To identify, among 12 crystals of space group Imma, a crystal with a formation energy of -1.1469 eV/atom to within 0.0900 eV/atom, SevenNet-0 calculations in SevenNet 0.13.0 are carried out for one candidate after another. For each candidate the volume per atom has been computed before, and the results are set out here.

```
candidate  volume per atom (Å³)
TiSnS4                    22.30
HfTaW                     19.35
ZnCdSiO4                  11.41
SrCuPt                    19.53
BaHfTi2O7                 12.61
InCuSnO4                  13.32
YMgIr                     20.15
LiCuAu                    16.68
MnCo2Sn3                  18.00
ZnCdSnO4                  13.39
ZnCdGeO4                  12.24
ScZnGaO4                  11.56
```

Among crystals of space group Imma, a larger volume per atom has generally gone together with a higher formation energy in earlier results. The search makes use of this.

For ZnCdGeO4, the first crystal calculated, the formation energy is -1.3689 eV/atom.

This is too low, so a crystal with a larger volume per atom is taken next: InCuSnO4, whose volume per atom is 13.32 Å³. It gives -1.2078 eV/atom.

This is the crystal that was looked for, and no further candidates need be examined.